# Finding a crystal with a given minimum direct gap among crystals that contain silicon

Which of 14 crystals that contain silicon has a minimum direct gap of 3.7 eV, within 0.2 eV? We calculate the minimum direct gap with HSE06@PBE in GPAW, one candidate at a time. All calculations start from structures relaxed beforehand with PBE.

Before starting, here is the mean atomic mass of every candidate:

```json
[
  {"candidate": "MgSiAs2", "structure": "Pna2_1", "mean atomic mass (u)": 50.6},
  {"candidate": "Si3N4", "structure": "P31c", "mean atomic mass (u)": 20.0},
  {"candidate": "Si3GeSn2N8", "structure": "C2", "mean atomic mass (u)": 36.2},
  {"candidate": "Si2SnS6", "structure": "C2", "mean atomic mass (u)": 40.8},
  {"candidate": "SnSiO4", "structure": "P-6m2", "mean atomic mass (u)": 35.1},
  {"candidate": "SiGe", "structure": "Pmna", "mean atomic mass (u)": 50.4},
  {"candidate": "Si2SnCO8", "structure": "P3", "mean atomic mass (u)": 26.2},
  {"candidate": "SnSiO4", "structure": "P2", "mean atomic mass (u)": 35.1},
  {"candidate": "Si9Sn", "structure": "Cm", "mean atomic mass (u)": 37.1},
  {"candidate": "GeSiC2", "structure": "P6_3mc", "mean atomic mass (u)": 31.2},
  {"candidate": "K2HgSiSe4", "structure": "I-4", "mean atomic mass (u)": 77.8},
  {"candidate": "MgSiO3", "structure": "Ibam", "mean atomic mass (u)": 20.1},
  {"candidate": "Si9C", "structure": "I-4", "mean atomic mass (u)": 26.5},
  {"candidate": "Si4GePbN8", "structure": "Pm", "mean atomic mass (u)": 36.0}
]
```

Among crystals that contain silicon, earlier results show the minimum direct gap mostly falling as the mean atomic mass rises: a higher mean atomic mass usually means a smaller minimum direct gap. This guides the search.

First we calculate Si9C and obtain 1.7 eV. That is too low, so the next candidate should have a lower mean atomic mass: MgSiO3, with 20.1 u. It gives 6.5 eV. The last two results, joined by a straight line, point to a mean atomic mass of about 23.8 u. Among those left, Si2SnCO8 is closest at 26.2 u. It gives 4.5 eV. This is where the search stops without a match. Going by the results so far and the rule we used to pick candidates, the crystal we want should have a mean atomic mass between 26.2 u and 26.5 u. None of the untried candidates falls in that window. The closest we got was Si2SnCO8, with 4.5 eV.